### Setting the mean nearest-neighbour distance of K3AuO (Pm-3m) through the share of K replaced by Na

Which share of K replaced by Na gives K3AuO (Pm-3m) a mean nearest-neighbour distance of 2.4855 Å, within 0.0200 Å? Runs with PBE in SIESTA settle the question. Calculations are available only at the following settings: 0, 16.7, 66.7, 83.3 and 100 %.

The search begins at 16.7 %, with a result of 2.7395 Å. A second run is needed to find the direction, since the value is too high. At 83.3 % it gives 2.5406 Å.

Still short of the target, the next run goes further, to 100 %, and yields 2.4992 Å. The target of 2.4855 Å is thus met within the tolerance, and the search stops here.